The task is to find a crystal with a volume per atom of 33.906 Å³, within 0.700 Å³, among 11 crystals of space group P4_12_12. Each candidate is calculated separately with PBE in VASP 6.6.1.

The following table gives the known mean atomic mass of each candidate.

```
candidate  mean atomic mass (u)
BaPt2Te3                 151.72
SiO2                      20.03
BaPt2S3                  103.95
LiAlO2                    16.48
LiGaO2                    27.17
Fe3Os2C                   93.33
BaPt2Se3                 127.40
SnF2                      52.24
GeO2                      34.88
CO2                       14.67
FeAsP                     53.91
```

Earlier work on crystals of space group P4_12_12 shows a common tendency. Those with the higher mean atomic mass mostly also have the larger volume per atom. The next candidate is chosen with this in mind.

The search starts with LiAlO2. The result is 10.731 Å³.

The next candidate, BaPt2Se3, has a higher mean atomic mass of 127.40 u, since the last result was too low. It gives 27.942 Å³.

Too low a result points to a crystal with a higher mean atomic mass. The choice is BaPt2Te3, with 151.72 u. It yields 33.615 Å³.

With this result the target is met within the tolerance. This crystal is the answer, and the search took three runs.